### Tuning the volume per atom of Ta3VO10 (Pm) by biaxial strain in the (001) plane

We want the biaxial strain in the (001) plane at which Ta3VO10 (Pm) has a volume per atom of 13.19 Å³, to within 0.03 Å³. The runs below use LDA in the unnamed plane-wave code. For this question, the choice is limited to 0, +1.2, +2.4 and +3.6 %, since those are the only settings at which runs are possible.

At 0 %, the result is 13.01 Å³.

At this point the result is too low. It is known that stretching a crystal usually gives it more volume. Following that, the next run uses +1.2 %, and the value there is 13.18 Å³.

That meets the target within the tolerance, which ends the search after two runs.